**Search over pressure for a target mean nearest-neighbour distance of SiC (zinc blende)**

Calculations with rev-vdW-DF2 in CP2K are used to find the pressure at which the mean nearest-neighbour distance of SiC (zinc blende) comes to 1.883 Å, within 0.001 Å. For this question, results can be obtained at 0, 2, 4 and 8 GPa only.

A first run was made at 0 GPa, giving 1.894 Å. It is known that pressure usually brings the atoms closer together. As the current value is too high, 4 GPa is chosen for the next run, and a value of 1.883 Å is obtained. This agrees with the target of 1.883 Å within the tolerance. The search is therefore completed, after two runs.